r2SCAN calculations in VASP 6.6.1 locate the share of Al replaced by In that gives Al2GaAsP2 (Cm) a formation energy of -0.63 eV/atom, within 0.01 eV/atom. The available runs cover 0, 25, 50, 75 and 100 % and no settings in between.

Starting at 50 %, the result is -0.50 eV/atom.

That is too high, and one run does not show which way to go, so the second run uses 0 %. It gives -0.63 eV/atom.

This lies within the tolerance around the target of -0.63 eV/atom, so the search stops after two runs.